Which share of Co replaced by Ir gives CoSn (P6/mmm) a transverse speed of sound of 2.46 km/s, allowing 0.02 km/s? The answer comes from calculations with PET-OMat-S, run in UPET. Runs can only be done at 0, 33.3, 66.7 and 100 %. Nothing in between is available.

The first run, at 0 %, gives 2.69 km/s. With the first run at an extreme setting giving too high a value, there was only one way to go, and 33.3 % was run next, giving 2.53 km/s.

The value moved toward the target without reaching it. Going further, to 100 %, gives 2.32 km/s. From a linear estimate through the last two points, the target lies near 56 %. The closest available setting, 66.7 %, yields 2.47 km/s. This meets the target: at 66.7 %, the value is 2.47 km/s.

Each run described in this section is given in the table, ordered by when it was made.

```
share replaced (%)  transverse speed of sound (km/s)
0                                               2.69
33.3                                            2.53
100                                             2.32
66.7                                            2.47
```